# Setting the mean nearest-neighbour distance of GeC (R-3m): a search over strain along [0001] under uniaxial stress

Calculations with GFN1-xTB in tblite 0.8.0 determine the strain along [0001] under uniaxial stress at which GeC (R-3m) has a mean nearest-neighbour distance of 1.7956 Å, to within 0.0005 Å. Runs are available only at -1.2, 0, +1.2 and +2.4 %.

Run 1 at -1.2 % yields 1.7927 Å. Current result: too low. Because stretching a crystal usually moves its atoms apart, the search moves to +1.2 %. Result: 1.7989 Å.

By a linear estimate the target lies at about -0.1 %. The next run is at the nearest available setting, 0 %: 1.7959 Å. This is within tolerance. The search ends.